Which of 13 crystals that contain iodine has a minimum direct gap of 1.59 eV, within 0.10 eV? To find out, we calculate the minimum direct gap with SCAN in GPAW, one candidate at a time. The structures themselves come from an earlier relaxation with PBE, not from the method used for the properties. Here are the candidates with their mean atomic mass, which is known in advance.

```
candidate,structure,mean atomic mass (u)
CsI3,Pnma,128.40
Cs2RbPb3I9,P-3m1,141.00
CsRbICl,R3m,95.18
KAs4IO6,P6/mmm,46.81
CsLiICl,R3m,75.55
Cs6I4O,R-3c,120.10
CsNaICl,R3m,79.56
Cs2SnPbI6,P4/mmm,135.31
K3ScI6,Fm-3m,92.37
CsRbI2,R-3m,118.04
Cs2TlPb3I9,P-3m1,148.93
CsKICl,R3m,83.59
Cs3ScI6,Fm-3m,120.51
```

For crystals that contain iodine, earlier results show that the mean atomic mass and the minimum direct gap mostly move in opposite directions, so that a higher mean atomic mass goes with a smaller minimum direct gap. We used this trend to pick the next candidate.

The calculation for CsNaICl, the first candidate, gives 4.01 eV.

Since we are above the target, we look for a higher mean atomic mass. For Cs2RbPb3I9 it is 141.00 u, and the result is 1.61 eV.

So this is the crystal that was sought, and the search ends at this point.